The aim was to find the strain along [111] under uniaxial stress for which the transverse strain of InP (zinc blende) equals -0.3 % within 0.1 %. All runs used Vashishta in LAMMPS. Calculations are available only at the following settings: -2.4, -1.2, +1.2 and +2.4 %.

The first setting, -1.2 %, gives a value of 0.3 %. Because a crystal that is stretched in one direction usually shrinks across it, a value that is too high indicates on which side the target lies. The next run was therefore made at +1.2 % and yielded -0.3 %. This agrees with the target of -0.3 % within the tolerance, and the search ends after two runs.